Runs with LDA in the unnamed plane-wave code were carried out on FeSi (CsCl type) to find the thickness of a film with (110) faces that gives a density of states near the Fermi level of 0.590 states/eV per atom, within 0.030 states/eV per atom. Calculations can be carried out only at the following settings: 5.8, 9.7, 13.5 and 17.4 Å.

A first run was made at 5.8 Å, giving 0.999 states/eV per atom. As the value from the first run, made at the edge of the available settings, was too high, only settings on one side are left to be considered. The run with 9.7 Å gives 0.579 states/eV per atom. The value is accepted, since it falls within the tolerance of the target. The search ends after two runs.